We have been working through 12 crystals that contain phosphorus to find one with a minimum direct gap of 1.8 eV, within 0.1 eV, by calculating the minimum direct gap of each candidate in turn with r2SCAN+rVV10 in VASP. Before these calculations, the crystal structures had been relaxed with PBEsol. The mean atomic mass of every candidate is already known and is listed in the table below.

| candidate | mean atomic mass (u) |
|---|---|
| Al2GaIn3As3P3 (Cm) | 65.49 |
| CaCd2SbP (P3m1) | 83.53 |
| GaB3P2N2 (P3m1) | 24.01 |
| Y2AsPO8 (I-42d) | 34.31 |
| AlIn2AsP2 (P3m1) | 65.58 |
| ScGaAsP (R3m) | 55.14 |
| Ca4SbPO (I4mm) | 47.01 |
| AuAsP2Se7 (C2) | 80.60 |
| AlBP2 (R3m) | 24.93 |
| In2AsP (P-4m2) | 83.88 |
| AlGa5P6 (P3m1) | 46.79 |
| SrCd2P2 (P-3m1) | 74.88 |

The selection was guided by the trend seen earlier for crystals that contain phosphorus, in which a higher mean atomic mass mostly comes with a smaller minimum direct gap.

A first calculation, for AlIn2AsP2, yielded a minimum direct gap of 1.5 eV. With the value below the target, we moved to ScGaAsP, whose mean atomic mass of 55.14 u is lower, and found 1.6 eV. From a linear estimate based on the last two results we expected the target near a mean atomic mass of 34.26 u, so we took Y2AsPO8, the closest remaining candidate at 34.31 u, and obtained 4.9 eV. A straight line through the last two results puts the target at a mean atomic mass of about 53.88 u. Of the remaining candidates, Ca4SbPO comes nearest with 47.01 u, and it gave 1.6 eV. The last two results, joined by a straight line, suggest a mean atomic mass of about 46.24 u. The nearest remaining candidate is AlGa5P6 (46.79 u), for which we found 1.8 eV. The search therefore stopped with this crystal as the one being looked for.